# Determination of the pressure that gave AlIn2SbAs2 (P3m1) the wanted density

The objective was a density of 5.572 g/cm³ (tolerance 0.010 g/cm³) for AlIn2SbAs2 (P3m1), adjusted through the pressure. Runs were done in GPAW 26.7.0 with LDA. No runs could be made outside the settings 0, 1, 2 and 3 GPa.

At 0 GPa, the initial run yielded 5.323 g/cm³. It was known that pressure raises the density. As the current value was too low, the search moved to 2 GPa, which gave 5.494 g/cm³. A linear estimate from the last two results put the target at about 2.9 GPa. The run was made at 3 GPa, the closest setting, and gave 5.574 g/cm³. This was within the tolerance, and the search ended after three runs.

The runs described above are listed below in the order in which they were carried out.

| pressure (GPa) | density (g/cm³) |
|---|---|
| 0 | 5.323 |
| 2 | 5.494 |
| 3 | 5.574 |